The question is which of 11 crystals that contain oxygen reaches a shear modulus of 89.17 GPa within 2.00 GPa. Each candidate gets its own MACE-MPA-0 calculation in MACE. From earlier calculations I already have the formation energy for every candidate, listed below.

| candidate | formation energy (eV/atom) |
|---|---|
| Sr2HgB2O6 (R-3m) | -2.4034 |
| BaSrZrRuO6 (Cm) | -2.5167 |
| Si2TeO3 (C2) | -2.0215 |
| MgZnGeO4 (Imma) | -2.0349 |
| MgCd4O5 (R-3m) | -1.4586 |
| Na2La2Sb2O (Imm2) | -1.4560 |
| TiRuO4 (I4_1md) | -2.1109 |
| Sr2ZrSnO6 (P4/mmm) | -2.8458 |
| MgScGa3CdO8 (R3m) | -2.2941 |
| ScGa3O6 (P-3m1) | -2.3754 |
| Zr3NbO8 (I4/mmm) | -3.1972 |

Earlier results for crystals that contain oxygen show that those with a higher formation energy mostly have a lower shear modulus. I use this to guide the choice.

For Sr2ZrSnO6, the first candidate, I get 83.60 GPa.

To bring the value up I go to a lower formation energy: Zr3NbO8 at -3.1972 eV/atom gives 89.36 GPa.

This crystal meets the target within the tolerance, and I stopped after two runs.